I look for the biaxial strain in the (001) plane at which the mean nearest-neighbour distance of ZnCdFeNi (Pmm2) comes to 2.5953 Å, within 0.0009 Å, using MACE-MPA-0 in MACE 0.3.16. Only the settings -2.4, -1.2, 0, +1.2 and +2.4 % can be calculated here.

Starting at 0 %, I get 2.6081 Å. So far the result is too high, and stretching a crystal usually moves its atoms apart. I therefore tried −1.2 % next and got 2.6006 Å. Drawing a straight line through the last two results, I expect the target at about −2.0 %. At −2.4 %, the nearest setting, I get 2.5947 Å. This is within the tolerance, so I stopped after three runs.